Our goal is a band gap of 0.81 eV, within 0.10 eV, and the candidates are 13 crystals that contain aluminium. Each is calculated separately with LDA using Quantum ESPRESSO 7.5. The structures used here were not relaxed with the same method but had been relaxed beforehand with PBEsol. Below, the candidates are listed together with their mean atomic mass, which is already known.

| candidate | mean atomic mass (u) |
|---|---|
| AlCd3Au3As (Pmm2) | 128.76 |
| GaAlAs2 (R3m) | 61.64 |
| Mn3Al6CoCu2 (P4/mmm) | 42.73 |
| Sc3AlN4 (P-43m) | 27.23 |
| Al2InAs3 (Imm2) | 65.59 |
| Y2ScAl2GaN6 (C2) | 35.87 |
| Zr3Hf3Al2N2 (Amm2) | 89.11 |
| TiNbAl2Cu4 (Pmm2) | 56.12 |
| Al3BAs4 (Amm2) | 48.93 |
| TaAlN2 (P3m1) | 58.99 |
| CaAlInO4 (R3m) | 35.13 |
| AlGaCu (Pmmm) | 53.42 |
| Al2GaInO6 (R3) | 33.45 |

Since earlier results for crystals that contain aluminium show that a higher mean atomic mass mostly goes with a smaller band gap, the mean atomic mass of each candidate serves as a guide in choosing which one to try.

The search begins with Sc3AlN4, which yields 2.45 eV. Since the value lies above the target, we turn to a crystal with a higher mean atomic mass, namely Al2InAs3 with 65.59 u, and obtain 0.87 eV. Because this result meets the target of 0.81 eV within the tolerance, this crystal is the one the search was after.